For YScAlN3 (P3m1), the strain along [1-100] under uniaxial stress is varied until the maximum zone-centre phonon frequency without LO shift equals 684.31 cm⁻¹ within 0.90 cm⁻¹. Each run is an LDA calculation in Quantum ESPRESSO. Calculations can be carried out for -2.4, -1.2, 0, +1.2 and +2.4 % only, and at no other setting.

A first calculation at 0 % returns 672.93 cm⁻¹. Too low. To establish the direction, the next run is at -2.4 %, which gives 684.71 cm⁻¹. This satisfies the tolerance, so no further runs are needed. Total: two runs.